The goal is an electron affinity of 3.73 eV for PbI2 (single layer), within 0.01 eV. We change the biaxial strain in its plane and calculate the electron affinity with HSE06@PBE, using GPAW. The crystal structures were relaxed beforehand with another method, r2SCAN. Only the settings -1, -0.5, 0, +0.5 and +1 % can be used for the runs.

The first run is at 0 %. It gives 3.68 eV. This falls short of the target. One point is not enough to choose a direction. At −1 % we get 3.59 eV. From the last two runs, a straight line points to about +0.56 %. We use +0.5 %, the nearest available setting. The result is 3.72 eV. This is close enough to 3.73 eV. We stop after three runs.

For reference, the table below lists the runs in the order in which they were carried out.

```
strain (%)  electron affinity (eV)
0                             3.68
−1                            3.59
0.5                           3.72
```